At which strain along [0001] under uniaxial stress does the volume per atom of HfNbSi2C4 (P3m1) come to 12.514 Å³? The tolerance is 0.008 Å³. Runs are done with PBEsol in VASP. The available settings are -1.5, -0.75, 0, +0.75 and +1.5 %. No others can be run.

Starting point: +1.5 %. Result: 12.643 Å³. The value so far is too high. It is known that stretching a crystal usually gives it more volume. So the next setting is 0 %. It gives 12.557 Å³.

By a straight line through the last two results, the target lies near -0.75 %. -0.75 % is the closest setting available. It yields 12.518 Å³. The value is within the tolerance. The target was 12.514 Å³. Runs made: three runs.

The table below gives every run described above, in order.

<table>
<tr><th>strain (%)</th><th>volume per atom (Å³)</th></tr>
<tr><td>1.5</td><td>12.643</td></tr>
<tr><td>0</td><td>12.557</td></tr>
<tr><td>-0.75</td><td>12.518</td></tr>
</table>